### Screening crystals of space group R-3m by density

Among 15 crystals of space group R-3m, we search for a density of 13.57 g/cm³, with a tolerance of 0.40 g/cm³. The density is calculated for one candidate after another, with MACE-MPA-0 in MACE. We already know the mean atomic mass for all candidates. The table shows these values.

| candidate | mean atomic mass (u) |
|---|---|
| Rh3Pb2S2 | 112.46 |
| FeAu | 126.41 |
| Gd2C | 108.84 |
| IrRu | 146.64 |
| LiRhO2 | 35.46 |
| Li7AuO4 | 25.80 |
| Co3NiSi8 | 38.35 |
| Hf2Ti3N5 | 57.06 |
| BaGeF6 | 40.49 |
| TaNbSi2 | 82.51 |
| NaInS2 | 50.48 |
| LiLuO2 | 53.48 |
| AgMo | 101.91 |
| Si3Ge | 39.22 |
| Ni3Pb2Se2 | 106.92 |

I used a trend from earlier results for crystals of space group R-3m. In these, a higher mean atomic mass mostly comes with a higher density.

The first candidate is Ni3Pb2Se2. Its density comes out as 9.16 g/cm³. The result is below the target. The next candidate should have a higher mean atomic mass. We choose FeAu, at 126.41 u. It gives 13.71 g/cm³. The value is close enough to 13.57 g/cm³. This crystal is the answer.